The aim is to find the biaxial strain in the (001) plane at which the density of states near the Fermi level of Ni3RuSiGe3 (Pm) reaches 0.34 states/eV per atom, within 0.01 states/eV per atom. Calculations with PBEsol in GPAW answer this. The search is restricted to -2.4, -1.2, 0, +1.2 and +2.4 %, since runs are possible at these settings alone.

The search begins at 0 %, which gives 0.27 states/eV per atom. This value is too low. A single run does not show which way to go, so a second run is made at +1.2 %. It gives 0.30 states/eV per atom. The last two runs suggest, by a linear estimate, a setting of about +2.8 %. The closest available one is +2.4 %. It gives 0.34 states/eV per atom. The result meets the target of 0.34 states/eV per atom within the tolerance. No further run is needed, and the search ends after three runs.